**Determination of the pressure that yields a target density in Li2La2Ti3O10 (I4/mmm)**

For Li2La2Ti3O10 (I4/mmm), the pressure is sought at which the density comes to 5.267 g/cm³, with a tolerance of 0.030 g/cm³. The runs are PET-OMAD-S calculations performed in UPET 0.3.1. Calculations can be carried out only at 0, 4, 8, 12 and 16 GPa.

The search begins at 0 GPa, where the value is 5.082 g/cm³.

The current value is too low. It is known that pressure raises the density. The search therefore moves to 8 GPa, which yields 5.431 g/cm³.

The straight line through the two most recent results meets the target at roughly 4.2 GPa. At 4 GPa, the nearest setting that can be used, the calculation gives 5.273 g/cm³.

Since this is within the tolerance, the search terminates here, having required three runs.

The runs described above are listed below in the order in which they were performed.

| pressure (GPa) | density (g/cm³) |
|---|---|
| 0 | 5.082 |
| 8 | 5.431 |
| 4 | 5.273 |